The question is which of 12 crystals that contain boron reaches a longitudinal speed of sound of 5.69 km/s, with a tolerance of 0.10 km/s. MACE-MPA-0 calculations in MACE test one candidate at a time.

Known for all candidates is the mean atomic mass, listed here:

```
candidate                mean atomic mass (u)
B4As3P (P-43m)                             37
InBSb2 (R3m)                               92
ScGaB2N4 (Amm2)                            24
YBO3 (cubic perovskite)                    30
Fe4B3 (C2/c)                               37
HfB2 (P6/mmm)                              67
BPSO3 (P1)                                 20
Al3BAs2P2 (Pmm2)                           38
AlB2Sb2As (P3m1)                           61
Fe3NiB2 (Fmm2)                             41
TlBO3 (R-3c)                               53
GePbB2O6 (R-3)                             40
```

Earlier results for crystals that contain boron link mean atomic mass and longitudinal speed of sound: where the mean atomic mass is higher, the longitudinal speed of sound is mostly lower. This rule guides the search.

The first calculation, for YBO3, gives 8.68 km/s. Too high, so the search moves to a higher mean atomic mass. AlB2Sb2As, at 61 u, gives 5.38 km/s. A linear estimate puts the target near a mean atomic mass of 58 u, so TlBO3, the nearest remaining at 53 u, comes next. The result is 4.70 km/s. Against expectation, the value for TlBO3 moves off target. Other factors besides mean atomic mass play a part, and the search goes on. Since the value is too low, GePbB2O6 follows, with its lower mean atomic mass of 40 u. The result is 5.75 km/s. This crystal is the one that was looked for, so the search ends here.